## Finding the biaxial strain in the (0001) plane that gives Sc2CS (P3m1) a chosen minimum direct gap

For Sc2CS (P3m1), the aim is a minimum direct gap of 1.140 eV, within 0.010 eV. The biaxial strain in the (0001) plane is varied, and each setting is calculated with PBEsol in GPAW 26.7.0. Before these calculations, all structures had been relaxed with PBE. The accessible settings are limited to -2.25, -1.5, -0.75 and 0 %.

The first setting tried is 0 %. It gives 1.301 eV. The first run used an extreme setting, and its value was too high. Only settings on one side therefore remain. The next run uses -0.75 %. It gives 1.235 eV. A linear estimate from the last two results points to about -1.83 %. The closest setting that can be used is -1.5 %. It yields 1.170 eV. The last change brought the value closer without reaching the target. A further step to -2.25 % gives 1.105 eV. The search ends without a setting inside the tolerance. The target of 1.140 eV falls between the results for the adjacent settings -2.25 % and -1.5 %. The better of these is -1.5 %, which gives 1.170 eV. Interpolating linearly between them gives roughly -1.85 %.